I wanted to find, among 17 crystals of three elements, one with a Young's modulus of 153 GPa give or take 10 GPa. Each candidate was calculated in turn with MACE-MPA-0 in MACE 0.3.16.

Earlier calculations give the volume per atom of each candidate, listed in the table below.

\begin{tabular}{lrr}
\hline
candidate & structure & volume per atom (Å³) \\
\hline
ZrTi4N5 & I4/m & 10.19 \\
Fe3Pd2Re3 & Amm2 & 13.78 \\
YSc2N3 & Cmcm & 12.72 \\
NbGaO4 & Cmmm & 11.39 \\
Ni2PdPt & R3m & 13.49 \\
VMnFe4 & P-6m2 & 11.96 \\
V6NiCu & Pm-3 & 12.79 \\
In3Ni2Cu & Cmmm & 18.09 \\
CdBi2O6 & Pmn2\_1 & 14.95 \\
NiCu2Ag & P-3m1 & 13.40 \\
Mg3Te2Se & I-4m2 & 31.68 \\
NiCu2Sn & Ama2 & 13.88 \\
CaSeO4 & Cmcm & 14.73 \\
Cs2PtH6 & Fm-3m & 20.05 \\
K5Sr2Sb3 & I4/mmm & 41.86 \\
In5As4N & R3m & 26.73 \\
AlCu2Ag & Heusler & 14.12 \\
\hline
\end{tabular}

Among crystals of three elements, a larger volume per atom has mostly gone with a lower Young's modulus in earlier results. I relied on that when picking candidates.

The first run, on NiCu2Ag, gives 109 GPa. To bring the value up, ZrTi4N5 is chosen for its smaller volume per atom (10.19 Å³). Result: 346 GPa. A linear estimate from the last two results gives a volume per atom of roughly 12.80 Å³, so I went with V6NiCu (12.79 Å³), the closest left, and got 149 GPa. This is the one, and the search ends here.